For AgGaS2 (I-42d), which thickness of a film with (110) faces gives a mean nearest-neighbour distance of 2.3277 Å within 0.0020 Å? Calculations with PET-OMat-S in UPET decide. Only the settings 4, 6, 8 and 10 Å are available for calculation.

The first run is at 4 Å and gives 2.2851 Å. The starting setting was at one end of the range, and it fell short. Hence only settings on the opposite side are left, and 6 Å is tried next, giving 2.3035 Å. The last step went the right way but not far enough, so 10 Å, further on, is next. It gives 2.3282 Å. The result lies within the tolerance around the target 2.3277 Å. The search stops after three runs.